## Choosing the pressure that gives SrGeO3 (cubic perovskite) its target volume per atom

The volume per atom of SrGeO3 (cubic perovskite) is to be brought to 10.6 Å³, within 0.1 Å³, by choosing the pressure. Each run is an r2SCAN calculation in VASP 6.6.1. Only 0, 5, 10 and 15 GPa may be used as settings for the runs.

At 0 GPa the result is 11.1 Å³.

The value so far is too high. Since pressure lowers the volume per atom, the next setting to try is 5 GPa, which gives 10.8 Å³.

Linearly, the target would lie at about 8.3 GPa. The closest setting available is 10 GPa. It gives 10.6 Å³.

The result agrees with the target of 10.6 Å³ within the tolerance, so no further runs are needed.

For reference, all of the runs are set out below in the order in which they were made.

```
pressure (GPa)  volume per atom (Å³)
0                               11.1
5                               10.8
10                              10.6
```